The biaxial strain in the (110) plane at which the density of states near the Fermi level of CsO2 (I4/mmm) reaches 2.21 states/eV per atom, within 0.01 states/eV per atom, is sought by calculations with r2SCAN in the unnamed plane-wave code. The available settings are limited to 0, +1, +2 and +3 %.

The search is started at 0 %, where 2.18 states/eV per atom is obtained. +2 % was chosen next and gave 2.24 states/eV per atom. It was selected because the first run, made at an extreme setting, gave a value that was too low, which leaves only the settings on one side. A linear estimate from the last two runs places the target at about +1.0 %. The run is made at +1 %, the nearest available setting, and gives 2.21 states/eV per atom. This is within the tolerance, and the search ends after three runs.

The table below lists every run described above, in the order performed.

| strain (%) | DOS within 0.2 eV of the Fermi level (states/eV per atom) |
|---|---|
| 0 | 2.18 |
| 2 | 2.24 |
| 1 | 2.21 |